**Adjusting share of In replaced by Al to set the band gap of In6SbAs3P2 (Cm)**

Objective: find the share of In replaced by Al at which the band gap of In6SbAs3P2 (Cm) reaches 1.988 eV within 0.070 eV. Each run is a B3LYP calculation in VASP 6.6.1. Atomic positions and cell parameters were taken from a preceding r2SCAN relaxation. Runs are available only at the following settings: 16.7, 66.7, 83.3 and 100 %.

Starting at 16.7 %, the result is 0.813 eV.

First run: boundary setting, value too low. Consequently only one direction is open. The next run, with 66.7 %, returns 1.967 eV.

At 66.7 %, with 1.967 eV, the condition is fulfilled, and the search ends after two runs.